### Which of the calcium-doped crystals meets the change in volume per atom target

Target: a change in volume per atom of −2.79 %, within 0.20 %, among 12 calcium-doped crystals. Calculations run one candidate at a time, with r2SCAN in VASP 6.6.1.

Each candidate and its distance to the site's neighbours, computed earlier:

\begin{tabular}{lrrr}
\hline
candidate & crystal structure & defect & mean distance to neighbours (Å) \\
\hline
BaPtSi3 & I4mm & Ca-doped, cell of 25 atoms & 3.31 \\
BaAlSi & P-6m2 & Ca-doped, cell of 24 atoms & 3.51 \\
BaAu5 & P6/mmm & Ca-doped, cell of 36 atoms & 3.53 \\
IrO2 & P4\_2/mnm & Ca-doped, cell of 24 atoms & 2.17 \\
BaSi2 & P6/mmm & Ca-doped, cell of 36 atoms & 3.41 \\
K4CdAs2 & R-3m & Ca-doped, cell of 28 atoms & 3.65 \\
K2AuBr4 & P4/mmm & Ca-doped, cell of 28 atoms & 3.12 \\
SrO & rock salt & Ca-doped, cell of 32 atoms & 2.51 \\
SrCl2 & fluorite & Ca-doped, cell of 48 atoms & 2.95 \\
LuAl2 & cubic Laves & Ca-doped, cell of 24 atoms & 3.28 \\
Y3Sc2InN6 & P2/m & Ca-doped, cell of 24 atoms & 2.48 \\
Y3ScO6 & R3 & Ca-doped, cell of 30 atoms & 2.37 \\
\hline
\end{tabular}

Among calcium-doped crystals, a larger distance to the site's neighbours has mostly gone with a smaller change in volume per atom in earlier results, so that guides which candidate to try.

1. Ca-doped BaAu5 is calculated first and gives −1.29 %.
2. That is too high, so the next candidate should have a larger distance to the site's neighbours: Ca-doped K4CdAs2, with 3.65 Å, which gives −2.77 %.

Found after two runs: this crystal is within the tolerance of the target value.